**Candidates among crystals with the cubic perovskite structure with a prescribed lattice parameter a**

A crystal with a lattice parameter a of 3.7285 Å, to within 0.0500 Å, is to be found among 10 crystals with the cubic perovskite structure. Each candidate is calculated in turn with LDA in VASP.

Known values of the mean atomic mass for the candidates are given in the following table.

```
candidate  mean atomic mass (u)
LiLaTe3                  105.73
BaTiO3                    46.64
CsPbCl3                   89.29
SrFeO3                    38.29
SrIrS3                    75.20
PbTiO3                    60.61
SrIrTe3                  132.53
SrIrO3                    65.57
NaTeO3                    39.72
SrIrSe3                  103.35
```

Earlier results for crystals with the cubic perovskite structure show that those with a higher mean atomic mass mostly have a larger lattice parameter a. This was used to guide the choice of candidates.

1. For the first candidate, CsPbCl3, a value of 5.4994 Å is found.
2. A crystal with a lower mean atomic mass is required, as the last value is too high. SrFeO3, whose mean atomic mass is 38.29 u, yields 3.7351 Å.

The target of 3.7285 Å is matched within the tolerance by this crystal, and the search was closed after two runs.